The task is to find, among 17 crystals that contain magnesium, a crystal whose band gap is 0.964 eV, with a tolerance of 0.200 eV. Each candidate is calculated in turn using MS2 in VASP. The crystal structures had been relaxed beforehand with another method, PBE.

The mean atomic mass of each candidate is known already. The values are these:

\begin{tabular}{lr}
\hline
candidate & mean atomic mass (u) \\
\hline
MgTe (NiAs type) & 75.95 \\
Mg2Mn4SeS5 (P3m1) & 42.30 \\
Mg4MnO5 (R-3m) & 23.22 \\
LiMg6GaO8 (P4/mmm) & 21.91 \\
Ba3Mg2Ta3Sb10 (Amm2) & 123.39 \\
Ba3Mg2Bi3 (P-4m2) & 135.94 \\
MgSiN2 (Pna2\_1) & 20.10 \\
MgCdSe2 (P6\_3mc) & 73.66 \\
MgO (rock salt) & 20.15 \\
MgCdSe2 (P3m1) & 73.66 \\
MgSnN2 (Ima2) & 42.76 \\
MgHfCu2O4 (P-6m2) & 49.24 \\
Mg2AlGaIn2O8 (Pm) & 35.92 \\
Mg5HgO6 (P2/m) & 34.84 \\
CaMg (R-3m) & 32.19 \\
MgZnCd2Te4 (Cm) & 103.11 \\
Mg2Hg4SeS5 (P3m1) & 90.85 \\
\hline
\end{tabular}

Within crystals that contain magnesium, earlier calculations suggest that a higher mean atomic mass usually comes with a smaller band gap. That tendency guides which candidate is tried next. The search begins with MgCdSe2 (P3m1), for which the calculation gives 1.314 eV. The result is above the target. We therefore move to a higher mean atomic mass and take MgTe (75.95 u), which gives 1.091 eV. This is the crystal that was sought, so the search stops after two runs.